Among 12 crystals that contain indium, the search is for a crystal with an elastic constant C33 of 113 GPa, within 10 GPa, and the candidates are taken one by one and calculated with PET-OMAD-S+D3(BJ) using UPET. The formation energy of each candidate, known from earlier calculations, is listed in the following table.

| candidate | formation energy (eV/atom) |
|---|---|
| LuInN2 (I4_1/amd) | -0.8525 |
| AlGaInN3 (P3m1) | -0.6809 |
| InSb (wurtzite) | 0.0149 |
| Ga5In2P7 (R3m) | -0.2854 |
| In5SbP4 (R3m) | -0.0897 |
| AlGaInP3 (P3m1) | -0.3294 |
| AlIn4As5 (R3m) | -0.1576 |
| Al2InSbAs2 (I-4m2) | -0.1558 |
| Ga2InSb3 (P3m1) | -0.0243 |
| Y2Al3In3N8 (R-3m) | -0.8841 |
| GaInB2N4 (P-42m) | -0.4060 |
| Ga4InN5 (I-4m2) | -0.5289 |

Among crystals that contain indium, a higher formation energy has mostly gone together with a lower elastic constant C33 in earlier results, which provides a guide for the search.

For the first candidate, AlGaInN3, the result is 353 GPa.

The result is too high, so a candidate with a higher formation energy is needed, and Al2InSbAs2, at -0.1558 eV/atom, gives 87 GPa.

A linear estimate based on the last two results suggests a formation energy of about -0.2071 eV/atom. Of the remaining crystals, AlIn4As5 (-0.1576 eV/atom) lies nearest to this, and its result is 111 GPa.

The search therefore ends with this crystal, which matches the target of 113 GPa after three runs.